Target: a density of 8.67 g/cm³ for MnFe2Ni9 (Cmmm), within 0.02 g/cm³, set by pressure. Runs use MACE-MPA-0 in MACE 0.3.16. Calculations are available only at 0, 3, 6 and 9 GPa.

Starting at 0 GPa gives 8.55 g/cm³.

The current value is too low. It is known that pressure raises the density, so the search moves to 3 GPa and obtains 8.67 g/cm³.

The result is within the tolerance, so the search stops here, after two runs.